The question is which biaxial strain in the (0001) plane brings the volume per atom of LaAlO3 (R-3c) to 11.097 Å³, within 0.030 Å³. Each run uses optB88-vdW in SIESTA. Runs can be made at -0.8, 0, +0.8 and +1.6 % and at no other settings.

The first run, at 0 %, gives 11.184 Å³.

The current value is too high. As stretching a crystal usually gives it more volume, the search steps to -0.8 % and obtains 11.044 Å³.

The target of 11.097 Å³ lies between the results for -0.8 % and 0 %, the two neighbouring settings, and is matched by neither within tolerance, so no setting is found. -0.8 % is closest, with 11.044 Å³. A linear estimate between them gives about -0.50 %.